**A search among crystals of space group Pc for a given formation energy**

We want to find, among 13 crystals of space group Pc, one whose formation energy is −2.31 eV/atom to within 0.10 eV/atom. Each candidate is calculated in turn with MACE-MPA-0 in MACE. We start from the volume per atom of each candidate, which earlier calculations provide, as shown in the following table.

```
candidate      volume per atom (Å³)
HfTiSe4                      21.813
ZrGeO4                       11.044
Mn2Fe2CoNiPt2                13.002
Na2ZnSiO4                    13.123
Na2MgSiO4                    13.190
NaLiAl2O4                    11.859
Zn2SiGeN4                    11.234
Zn2SiGeSb4                   28.868
VMoSe4                       20.481
HfGeO4                       10.710
RbKSnI6                      45.580
TaAsO4                       13.467
PdPtSiGe                     15.773
```

Among crystals of space group Pc, a larger volume per atom has mostly gone together with a higher formation energy in earlier results. We use this to choose the next candidate.

A first calculation for RbKSnI6 gives a formation energy of −1.03 eV/atom. That is too high, so a crystal with a smaller volume per atom is next: Zn2SiGeSb4, whose volume per atom is 28.868 Å³. It gives 0.01 eV/atom. The result for Zn2SiGeSb4 moved away from the target, against the rule of thumb, so the volume per atom is clearly not all that counts. The search continues. Because the result is too high, we choose ZrGeO4 next, whose volume per atom of 11.044 Å³ is smaller. Its value is −2.62 eV/atom. A linear estimate based on the last two results points to a volume per atom of about 13.145 Å³. Among the candidates still open, Na2ZnSiO4 (13.123 Å³) is nearest, giving −2.28 eV/atom. That matches the target of −2.31 eV/atom closely enough, and this crystal is the one the search was after.